**A crystal with the wanted Debye temperature, picked from crystals that contain lutetium**

This search goes through 10 crystals that contain lutetium looking for a Debye temperature of 256 K (tolerance 10 K). Each candidate is calculated on its own, using MACE-MPA-0 in MACE. Earlier calculations give the mean nearest-neighbour distance for all candidates, collected in this table.

| candidate | structure | mean nearest-neighbour distance (Å) |
|---|---|---|
| LuWO4 | Cmmm | 2.0314 |
| Lu2TaNbO8 | C2 | 1.9692 |
| La2LuAlO6 | Pm | 2.0387 |
| La2LuInO6 | R3 | 2.2340 |
| LuY3Si6N8O6 | Cm | 1.8005 |
| La3Lu4YO12 | Pm | 2.2270 |
| LuYSc2Ta4O16 | C2 | 1.9648 |
| LuNbSi2O8 | I-4m2 | 1.7288 |
| LuIn3 | Cu3Au type | 3.2511 |
| Lu2MgHfO6 | R3 | 2.0912 |

Among crystals that contain lutetium, a larger mean nearest-neighbour distance mostly goes with a lower Debye temperature in earlier results. We use that to guide the choice. First candidate: LuWO4, with a Debye temperature of 414 K. Since the value exceeds the target, the next candidate is La2LuInO6, whose mean nearest-neighbour distance is larger at 2.2340 Å. Its result is 332 K. The last result is above the target, so the search moves to a larger mean nearest-neighbour distance. LuIn3, with 3.2511 Å, gives 206 K. Stopping the search for now, with the target of 256 K not reached. Based on the rule behind the search and the results in hand, the crystal would need a mean nearest-neighbour distance in the range 2.2340 Å to 3.2511 Å, and none of the remaining candidates is in that range. The closest value came from LuIn3: 206 K.